We are looking for a crystal among 10 crystals that contain hafnium with a linear thermal expansion coefficient at 300 K of 7.84 ×10⁻⁶/K, give or take 0.20 ×10⁻⁶/K. Each candidate is calculated in turn with r2SCAN in VASP 6.6.1. Earlier calculations give the formation energy for each candidate:

| candidate | formation energy (eV/atom) |
|---|---|
| Zr3HfO8 (I-42m) | −3.801 |
| HfRuSi (Pnma) | −0.976 |
| HfS2 (Fd-3m) | −1.824 |
| Ba2HfTiO6 (Fm-3m) | −3.601 |
| HfSi2SnO8 (Cmmm) | −2.739 |
| HfWSi (Pnma) | −0.658 |
| HfSi (Cmcm) | −0.850 |
| HfSe (WC type) | −1.340 |
| HfO2 (P4_2/nmc) | −3.879 |
| HfPtSi (Pnma) | −1.174 |

The choice is guided by a trend seen in earlier results for crystals that contain hafnium: the ones with a higher formation energy mostly have a smaller linear thermal expansion coefficient at 300 K. The first candidate, HfS2, gives 8.90 ×10⁻⁶/K. That is too high. The next candidate, HfPtSi, has a higher formation energy (−1.174 eV/atom) and gives 7.80 ×10⁻⁶/K. This crystal meets the target of 7.84 ×10⁻⁶/K within the tolerance, and the search ends.